The goal is a shear modulus of 65.58 GPa, to within 3.00 GPa, among 9 crystals that contain carbon. Candidates are calculated one after another with SevenNet-0 in SevenNet 0.13.0.

Earlier calculations give the following formation energies for the candidates.

```
candidate,structure,formation energy (eV/atom)
Ta3NbCr2C6,P3,0.0263
TiCr2MoC2,P4mm,-0.3907
TiTa5C6,C2/m,-0.7105
Ta6CN2,P312,-0.8257
Hf2Ti2NbC4N,Imm2,-1.0543
SiC,zinc blende,-0.2824
Sc2Al2SiC2,R3m,-0.0520
Ti2NbAlC2,P3m1,-0.7733
Hf2Ti2NbC5,Imm2,-0.8640
```

Guide for the choice: in earlier results for crystals that contain carbon, the shear modulus was mostly lower where the formation energy was higher.

We start with Sc2Al2SiC2 and obtain 17.01 GPa. The value falls short of the target, so the next candidate has a lower formation energy. TiCr2MoC2, at -0.3907 eV/atom, gives 65.04 GPa. This crystal matches the target value 65.58 GPa, so the search stops after two runs.